The band gap of 12 crystals that contain oxygen is calculated one candidate at a time, with HSE06 in the unnamed plane-wave code, until one reaches 6.6 eV within 0.2 eV. For all candidates the mean atomic mass is known and listed below.

| candidate | mean atomic mass (u) |
|---|---|
| Si2N2O (Cmc2_1) | 20.0 |
| SiO2 (P6_322) | 20.0 |
| BaZrO3 (cubic perovskite) | 55.3 |
| MgAl2O4 (spinel) | 20.3 |
| ZnAl2O4 (spinel) | 26.2 |
| CuO (C2/c) | 39.8 |
| Ga2O3 (corundum) | 37.5 |
| MgO (zinc blende) | 20.2 |
| SrO (rock salt) | 51.8 |
| BaO (CsCl type) | 76.7 |
| ZrO2 (P4_2/nmc) | 41.1 |
| GaAsO4 (P3_121) | 34.8 |

Within crystals that contain oxygen, earlier results show mean atomic mass and band gap mostly moving in opposite directions, a higher mean atomic mass with a smaller band gap. This guides the search. Ga2O3 is calculated first and gives 4.6 eV. The value lies below the target, so Si2N2O is chosen for its lower mean atomic mass, 20.0 u. It yields 6.5 eV. That is close enough to the target, and this crystal is the one looked for.